### Finding the pressure at which Cs2BaPbCl6 (P4/mmm) reaches a chosen effective electron mass

Using PySCF 2.15.1 with PBE, several runs were made to find the pressure at which Cs2BaPbCl6 (P4/mmm) has an effective electron mass of 0.291 mₑ, allowing a difference of 0.004 mₑ. No settings other than 0, 2, 4 and 6 GPa can be used in the calculations.

Starting at 0 GPa, the calculated value is 0.370 mₑ. Since the first result was too high and it came from the setting at the very end of the range, the search had to move in the only direction left. This led to 2 GPa, which gave 0.335 mₑ.

The last two results suggest, using a straight line, that the target lies at about 4.5 GPa. The run at 4 GPa, the nearest available setting, gives 0.310 mₑ. Following a straight line through the last two points, the target should be reached at about 5.5 GPa. At 6 GPa, the closest setting available, the result is 0.290 mₑ. This meets the target of 0.291 mₑ within the tolerance, and the search ends.